## Search among nitrogen-doped crystals that contain carbon for a target substitution energy

This section describes how I searched 8 nitrogen-doped crystals that contain carbon for a substitution energy of −1.452 eV (within 0.050 eV), computing the substitution energy for each candidate in turn with SevenNet-0 in SevenNet 0.13.0. Each candidate's change in volume per atom was already available from earlier calculations. I list them here.

```
candidate,crystal structure,defect,change in volume (%)
Zr2CS,P6_3/mmc,"N-doped, cell of 32 atoms",-0.26
GeC,zinc blende,"N-doped, cell of 32 atoms",-0.32
Al4C3,R-3m,"N-doped, +1.5% biaxial strain in the (0001) plane, cell of 28 atoms",-0.77
Ta6AlSiC4,P-6m2,"N-doped, cell of 48 atoms",-0.23
SiC5,P3m1,"N-doped, +0.75% biaxial strain in the (0001) plane, cell of 54 atoms",-0.48
Hf3TiC4,R-3m,"N-doped, cell of 32 atoms",-0.37
VSi3C4,P3m1,"N-doped, cell of 32 atoms",-0.55
SiC,P6_3mc,"N-doped, cell of 32 atoms",-0.58
```

To choose among the candidates, I relied on earlier results for nitrogen-doped crystals that contain carbon: in these, the substitution energy is mostly higher where the change in volume per atom is larger.

For the first candidate, N-doped Al4C3, the calculation gives −3.158 eV.

Since the result falls short of the target, the next candidate has a larger change in volume per atom. I took N-doped SiC5 (−0.48 %) and obtained 0.162 eV.

Linearly, the last two results suggest a change in volume per atom of roughly −0.62 %. The nearest remaining candidate, N-doped SiC (−0.58 %), gives −1.483 eV.

That is within the tolerance of the target, and I stopped the search at this crystal.